Consider Hf3Te2 (I4/mmm). Calculations with r2SCAN+D3(BJ) in VASP are used to find the biaxial strain in the (001) plane at which its density equals 10.549 g/cm³, to within 0.030 g/cm³. In this exercise the calculations can be carried out only at the settings -1.2, 0, +1.2 and +2.4 %, so the answer must be chosen from among these values.

The first run, at 0 %, gives 10.717 g/cm³.

At this stage the value is too high. It is known that stretching a crystal usually lowers its density, and so the setting +2.4 % should bring the value closer to the target. The run gives 10.374 g/cm³.

From a linear estimate through the last two runs, the target should lie near +1.2 %. The closest setting on offer is +1.2 %, which gives 10.542 g/cm³.

This falls within the tolerance, and with it the search ends after three runs in all.